## Adjusting the biaxial strain in the (001) plane to set the mean nearest-neighbour distance of Cs2SnCl6 (Fm-3m)

We sought the biaxial strain in the (001) plane at which Cs2SnCl6 (Fm-3m) had a mean nearest-neighbour distance of 2.7298 Å, within 0.0001 Å, and answered the question with r2SCAN in GPAW 26.7.0. Only the settings -1, -0.5, 0, +0.5 and +1 % were open to calculation.

A first run was made at 0 %. It gave 2.7292 Å. Because stretching a crystal usually moves its atoms apart, and the value up to this point was too low, +1 % was taken as the next setting. It yielded 2.7298 Å. With this value inside the tolerance, the search was complete after two runs.